We sought the share of Cd replaced by Zn at which the shear modulus of CdS (zinc blende) reaches 28 GPa within 1 GPa, using PBEsol calculations in Quantum ESPRESSO. Calculations are available only at the following settings: 0, 25, 50, 75 and 100 %.

The first run, at 0 %, gives 18 GPa.
The first run used the extreme setting and returned a value that was too low. This left settings on a single side of it, of which 50 % was tried next. The result was 24 GPa.
A straight line through the last two runs reaches the target at about 83 %. The nearest available setting, 75 %, gives 28 GPa.
This agrees with the target of 28 GPa within the tolerance, and the search ends after three runs.